Calculations with Stillinger-Weber in LAMMPS were used to establish the strain along [0001] under uniaxial stress at which ZnS (R3m) attained a mean nearest-neighbour distance of 2.3291 Å, with a tolerance of 0.0006 Å. The grid of settings comprised -1.5, -0.75, 0, +0.75 and +1.5 % only.

The first run, at 0 %, gave 2.3406 Å. Because stretching a crystal usually moves its atoms apart, and the result up to that point was too high, -0.75 % was chosen next. It gave 2.3346 Å.

A linear estimate from the last two runs placed the target near -1.44 %, so the next run was made at -1.5 %, the closest available setting. It gave 2.3293 Å. The value was within the tolerance, and the search was complete after three runs.

The following table summarizes every run carried out for this section, in chronological order.

| strain (%) | mean nearest-neighbour distance (Å) |
|---|---|
| 0 | 2.3406 |
| -0.75 | 2.3346 |
| -1.5 | 2.3293 |